Here we look for a biaxial strain in the (001) plane that brings the maximum zone-centre phonon frequency without LO shift of Si7Sn (P-43m) to 422.10 cm⁻¹. The tolerance is 0.50 cm⁻¹. The runs use MACE-MPA-0 in MACE. The calculations can be done at -1, -0.5, 0, +0.5 and +1 %. No other settings are available.

At 0 %, the first run gives 418.25 cm⁻¹. We are below the target, but one run gives no direction. The second run, at -1 %, gives 426.45 cm⁻¹. Draw a straight line through the last two results. It hits the target near -0.47 %. We run at -0.5 %, the closest setting we have, and get 422.28 cm⁻¹. That is within the tolerance, so the search stops here.